Aim: find the pressure at which In4GeC2 (R3m) has a volume per atom of 19.4 Å³, within 0.1 Å³. Calculations with rev-vdW-DF2 in VASP. Settings that can be run are limited to 0, 2, 4 and 8 GPa.

Initial setting 0 GPa. Result: 20.8 Å³.

Current value: too high. Since pressure lowers the volume per atom, the next setting is 2 GPa. Result: 20.0 Å³.

From a linear estimate through the last two points, the target lies at about 3.5 GPa. The nearest setting available is 4 GPa, which gives 19.4 Å³.

The target was 19.4 Å³, and this result is within tolerance. Done.